The question is at which biaxial strain in the (0001) plane the density of MnFe2Ni9 (P-3m1) comes to 8.9 g/cm³, within 0.1 g/cm³. The runs use MEAM in LAMMPS. The choice of setting is limited to -3, -1.5, 0, +1.5 and +3 %.

First run at 0 %. Result: 8.5 g/cm³. The value so far is too low. Since stretching a crystal usually lowers its density, the next setting is −3 %. It gives 8.9 g/cm³. This lies within the tolerance. The search is complete after two runs.